The minimum direct gap of 16 crystals of three elements is calculated one by one with WC (GPAW 26.7.0) until one reaches 3.098 eV within 0.100 eV. From earlier calculations, volume per atom is already available for each candidate:

| candidate | volume per atom (Å³) |
|---|---|
| KMgAs (P4/nmm) | 26.4 |
| BaZrO3 (cubic perovskite) | 14.6 |
| TaAlO4 (Cmmm) | 10.4 |
| GaB3P4 (P-43m) | 13.7 |
| In3AsP2 (I-4m2) | 26.2 |
| RbBiTe2 (R-3m) | 37.7 |
| ScPdAs (half-Heusler) | 18.6 |
| LuScO3 (P3m1) | 11.7 |
| Ca2MgS3 (P-3m1) | 20.7 |
| GaInO3 (P6_3/mmc) | 11.8 |
| LuTaO4 (P-4m2) | 11.1 |
| CaGa2P2 (P6_3/mmc) | 20.9 |
| AlIn2Sb3 (P3m1) | 32.5 |
| Ga2TeS2 (I4_1md) | 25.4 |
| CaZrO3 (cubic perovskite) | 13.7 |
| AlB2N3 (Imm2) | 7.3 |

For crystals of three elements, earlier results give a trend: where the volume per atom is larger, the minimum direct gap is mostly smaller. The choice of candidates follows this.

The first candidate, RbBiTe2, gives 1.226 eV. This is too low, so the next candidate has a smaller volume per atom: Ga2TeS2, with 25.4 Å³. It gives 2.081 eV. Linear estimate puts the volume per atom at about 10.8 Å³, so LuTaO4 (11.1 Å³) is next. It gives 2.658 eV. To bring the result up, AlB2N3 is calculated next, with a smaller volume per atom of 7.3 Å³. It gives 3.148 eV. This is the crystal sought. Search closed.